Here's a search for the pressure at which TiSi2 (Fddd) has a shortest interatomic distance of 2.538 Å (tolerance 0.002 Å). All runs are PBE, done in the unnamed code. Runs are limited to -2, -1, 0, 0.9, 2.1, 4.5, 9, 15, 22.5 and 30 GPa, and no other settings are available.

First run: -2 GPa, giving 2.545 Å. As the value is too high and pressure usually brings the atoms closer together, the search shifts to -1 GPa. That run gave 2.539 Å. Good enough, as it's inside the tolerance, and the search ends there.